Our goal was a mean nearest-neighbour distance of 1.95 Å, within 0.01 Å, for BP (wurtzite). The question was which share of P replaced by Sb gave this, and we found out by calculation with PET-OMat-S+D3(BJ) in UPET. We restricted ourselves to 0, 16.7, 66.7, 83.3 and 100 %, because no calculations could be carried out at any other setting.

We started at 100 % and got 2.26 Å. We had started at one end of the range, and the result there was already too high. Because no setting lay further out on that side, the search could only continue in the other direction. The next run used 66.7 % and returned 2.05 Å. Still short of the target, we kept going in the same direction to 16.7 %. The result was 1.97 Å. From the last two points, a straight line gave about 4 % for the target. The nearest available setting was 0 %. It gave 1.95 Å. That was close enough, and the search ended here.